**Which of the crystals that contain aluminium has the wanted effective hole mass?**

In this part we want to find which of 9 crystals that contain aluminium has an effective hole mass of 0.32 mₑ, within 0.02 mₑ. The effective hole mass is calculated for one candidate at a time with PBE+rVV10L in VASP. Before these calculations, the crystal structures had been relaxed with PBE+D3(BJ). The table below lists the band gap of each candidate, taken from earlier calculations.

```
candidate           band gap (eV)
Al2AsPSe4S4 (P2)              1.3
Al2AsPSe4S4 (P-4)             1.3
AlPSe2S2 (P-4)                1.6
Al4Se3S (P3m1)                1.1
AlGa3In4Se4S4 (Pm)            0.7
Al3GaIn4Se4S4 (Pm)            1.0
AlAsSe2S2 (P-4)               1.1
AlGaIn2Se2S2 (Pm)             1.0
AlInSeS (Pm)                  1.2
```

Among crystals that contain aluminium, earlier results show that a larger effective hole mass is mostly found where the band gap is larger. This guided our choice.

We started with AlAsSe2S2, which gives 0.62 mₑ. The value is above the target, so we picked AlGa3In4Se4S4, which has a smaller band gap (0.7 eV). Its result is 0.26 mₑ. The value is below the target, so we picked Al3GaIn4Se4S4, which has a larger band gap (1.0 eV). Its result is 0.32 mₑ. So this is the crystal we were looking for.